At which pressure does the density of PbTiO3 (cubic perovskite) reach 8.52 g/cm³, within 0.02 g/cm³? MS2 calculations in GPAW 26.7.0 answer this. Runs can be done only at 0, 3, 6 and 12 GPa.

We start at 0 GPa and obtain 8.27 g/cm³. The current result is too low. Because pressure raises the density, the step goes to 6 GPa. It gives 8.51 g/cm³. That meets the target 8.52 g/cm³ within the tolerance. Search complete after two runs.